Sought is the strain along [1-100] under uniaxial stress at which CuIr (WC type) has a density of 16.376 g/cm³, within 0.006 g/cm³. Calculations with PBEsol in Quantum ESPRESSO 7.5 are used. The settings available for runs are limited to -2.25, -1.5, -0.75 and 0 %.

Starting at 0 %, the result is 16.331 g/cm³.

It is known that stretching a crystal usually lowers its density. With the current value too low, −0.75 % was therefore chosen next, and 16.375 g/cm³ was obtained.

This result lies within the tolerance of the target value, so no further runs were made.